This section searches 10 crystals of space group Cm for a minimum optical phonon frequency of 39.93 cm⁻¹, with a tolerance of 4.00 cm⁻¹. The calculations use PET-OMAD-S in UPET 0.3.1 and proceed candidate by candidate.

Previous calculations supply the volume per atom for all candidates. They are listed below.

```
candidate    volume per atom (Å³)
B3SbAsP                     14.10
Al3SbAsP                    23.89
AlGa2In3As6                 25.43
Ga3SbAsP                    23.48
Ga6Sb5P                     26.92
W2MoSi4Ge2                  13.85
AlGa7As5P3                  21.72
InP2N3                      14.41
VW2Si3                      13.83
In6AsP5                     25.86
```

Among crystals of space group Cm, a larger volume per atom has in earlier results mostly gone together with a lower minimum optical phonon frequency. The search draws on this tendency.

1. Starting with Ga3SbAsP, we obtain 65.07 cm⁻¹.
2. Too high a result points to a crystal with a larger volume per atom. The choice is Ga6Sb5P, with 26.92 Å³. It yields 38.89 cm⁻¹.

This value is close enough to the target of 39.93 cm⁻¹. The search among the crystals ends here.